At which biaxial strain in the (001) plane does the volume per atom of SiC (zinc blende) reach 10.47 Å³, within 0.03 Å³? Calculations with PBE+D3(BJ) in GPAW can answer this. Runs were possible at a fixed set of settings only. These were -2, -1, 0, +1 and +2 %.

The search begins at −2 %, with a result of 10.07 Å³.

The search tries −1 % next and gets 10.21 Å³. The reason for this choice is simple. The value was too low, and stretching a crystal usually gives it more volume.

Draw a straight line through the last two points. It reaches the target near +0.9 %. At +1 %, the nearest option, the result is 10.48 Å³.

That meets the target of 10.47 Å³, so the search is over.

The table below lists every run described above, in the order they were made.

```json
[
  {"strain (%)": -2, "volume per atom (Å³)": 10.07},
  {"strain (%)": -1, "volume per atom (Å³)": 10.21},
  {"strain (%)": 1, "volume per atom (Å³)": 10.48}
]
```